**Searching among crystals of space group Cm for a given volume per atom**

Task: among 13 crystals of space group Cm, find one with a volume per atom of 22.180 Å³ ± 0.300 Å³. Each candidate is calculated separately with PBE+D3(BJ) in VASP 6.6.1. The mean atomic mass of each candidate is already known:

```
candidate      mean atomic mass (u)
NbPtSnS6                      66.56
Bi2Sb2TeSe2S3                104.32
SnSeS                         76.58
ZrHf3Se2S6                    81.42
ScB2N3                        18.10
ZrTaSnS6                      64.80
Mo3Te2S4                      74.59
Hf3Te3Se2S                   123.14
Ga4As3P                       66.83
Ta3MoSe3S5                    86.33
VInSe2S2                      64.64
Bi3SbTe3SeS2                 127.46
Ga8TeSe6S                     74.45
```

In earlier results for crystals of space group Cm, mean atomic masses and volumes per atom mostly rise together: a higher mean atomic mass, a larger volume per atom. The selection follows this trend. The calculation for NbPtSnS6, the first candidate, yields 19.860 Å³. The value falls short of the target, so the next candidate has a higher mean atomic mass. ZrHf3Se2S6, at 81.42 u, gives 22.320 Å³. The crystal fits the target 22.180 Å³. The search is finished.